### Search of crystals of space group Fmmm for a specified value of Sommerfeld coefficient

Calculations with PBEsol+DMFT in w2dynamics are carried out on 10 crystals of space group Fmmm, one at a time, to find one with a Sommerfeld coefficient of 0.611 mJ/(K²·mol of atoms), within 0.080 mJ/(K²·mol of atoms). The crystal structures used in these calculations had previously been relaxed with r2SCAN. The calculations assume a paramagnet at 600 K. The table below lists the previously calculated quasiparticle mass enhancement for each of the candidates.

| candidate | mass enhancement |
|---|---|
| HfMoSi | 1.08 |
| TaMoSi | 1.07 |
| NbW2Si6 | 1.03 |
| InRu2Pb3 | 1.18 |
| Al2Ni3Pt3 | 1.73 |
| TaNbSi | 1.05 |
| In3Ru2Pb | 1.12 |
| ZrMoSi | 1.09 |
| VW2Si6 | 1.13 |
| W2MoSi6 | 1.02 |

Earlier results for crystals of space group Fmmm show that those with a larger quasiparticle mass enhancement mostly have a larger Sommerfeld coefficient. This relation is used to guide the choice of candidates.

Starting with InRu2Pb3, the result obtained is 2.554 mJ/(K²·mol of atoms). Being above the target, this result points to a crystal with a smaller quasiparticle mass enhancement. NbW2Si6, whose quasiparticle mass enhancement is 1.03, gives 0.646 mJ/(K²·mol of atoms). This crystal meets the criterion, and no further candidates need to be examined.